# Among crystals that contain antimony: a crystal with a specified Debye temperature

One candidate at a time, the Debye temperature of 8 crystals that contain antimony is calculated with MACE-MPA-0 in MACE 0.3.16 until one comes to 340.20 K within 5.00 K.

Known values of mean atomic mass for all candidates are as follows.

| candidate | structure | mean atomic mass (u) |
|---|---|---|
| Al4InSbAs4 | Imm2 | 64.42 |
| KSbO2 | R-3m | 48.21 |
| Ga6In2SbAsP6 | P1 | 64.41 |
| GaInSb2 | P4/mmm | 107.02 |
| InAu2Sb | Pmmn | 157.63 |
| Sc5CoSb3 | P6_3/mcm | 72.11 |
| Y4BiSb3 | Pm-3m | 116.24 |
| SnPbBiSbCl2O4 | Cm | 79.15 |

Among crystals that contain antimony, a higher mean atomic mass has mostly gone with a lower Debye temperature in earlier results. The choice follows this.

1. The first candidate is Y4BiSb3, with a Debye temperature of 245.74 K.
2. The last result is too low, so a crystal with a lower mean atomic mass comes next: Sc5CoSb3, at 72.11 u. It gives 297.53 K.
3. The result falls short, so a lower mean atomic mass is tried: KSbO2, at 48.21 u, gives 340.12 K.

This crystal is the one sought, and the search ends.